**Effective hole mass of crystals that contain phosphorus: selection of a candidate**

The effective hole mass of 12 crystals that contain phosphorus is calculated one candidate after another with PBEsol in VASP 6.6.1, until one is within 0.10 mₑ of 2.76 mₑ.

From earlier calculations, the minimum direct gap of each candidate is known. The values are given in the following table.

| candidate | structure | minimum direct gap (eV) |
|---|---|---|
| BaZn2AsP | P3m1 | 0.472 |
| AlGaInP3 | Cm | 1.591 |
| K2BaMgP2O8 | P-3m1 | 5.548 |
| Ga8As5P3 | Amm2 | 0.885 |
| CsCd4P3 | P4/mmm | 0.433 |
| Al5AsP4 | Cm | 1.665 |
| Al2GaP3 | I-4m2 | 1.726 |
| Al4InSb4P | I-4 | 1.296 |
| Y2AsPO8 | I-4m2 | 4.217 |
| Ga4As3P | P3m1 | 0.633 |
| MgTi2P2O10 | P2_1/c | 3.360 |
| LiZnPSe4 | I-4 | 2.001 |

The choice was guided by earlier results for crystals that contain phosphorus, in which a larger minimum direct gap mostly comes with a larger effective hole mass.

For the first candidate, Al5AsP4, the result is 0.36 mₑ. The value is below the target, and Y2AsPO8, with a larger minimum direct gap of 4.217 eV, is tried next. It gives 3.46 mₑ. A straight line through the last two results puts the target at a minimum direct gap of about 3.641 eV. Of the candidates left, MgTi2P2O10 comes nearest, with 3.360 eV, and it gives 2.72 mₑ. With this result the search is complete: this crystal is the one required.